The search here runs through 12 crystals that contain scandium, looking for a band gap of 2.05 eV within 0.10 eV. Each candidate is calculated in turn with PBEsol, using ABINIT 10.8.3.

The table below lists the mean nearest-neighbour distance of each candidate, taken from earlier calculations.

| candidate | mean nearest-neighbour distance (Å) |
|---|---|
| YScAlN3 (Imm2) | 2.1524 |
| YScSi2O7 (C2) | 1.7261 |
| ScGa3N4 (P-43m) | 1.9765 |
| KScTi2O6 (I-42m) | 2.0356 |
| Sc3Zn2GaO8 (R-3m) | 2.0128 |
| ScNbSiGeO8 (I-4m2) | 1.7482 |
| Ba2ScNbS6 (Fm-3m) | 2.6263 |
| YScInN3 (Imm2) | 2.2840 |
| YSc3N (Pm-3m) | 2.4783 |
| ScN (P6_3/mmc) | 2.1310 |
| ScZn2Al3O8 (R-3m) | 1.9353 |
| ScN (NiAs type) | 2.2598 |

Guided by earlier results for crystals that contain scandium, the search relies on the finding that those with a larger mean nearest-neighbour distance mostly show a smaller band gap. A calculation for YScSi2O7 opens the search and yields 4.75 eV. Above the target, then. Next in line is YScAlN3, chosen for its larger mean nearest-neighbour distance of 2.1524 Å, and it gives 0.48 eV. The last two points suggest, along a straight line, a mean nearest-neighbour distance near 1.9957 Å. Among those left, Sc3Zn2GaO8 is closest at 2.0128 Å, and its result is 3.01 eV. Joining the last two results with a straight line points to a mean nearest-neighbour distance of roughly 2.0658 Å. That makes KScTi2O6, with 2.0356 Å, the next choice. It returns 2.09 eV. This is the crystal the search was looking for, found after four runs.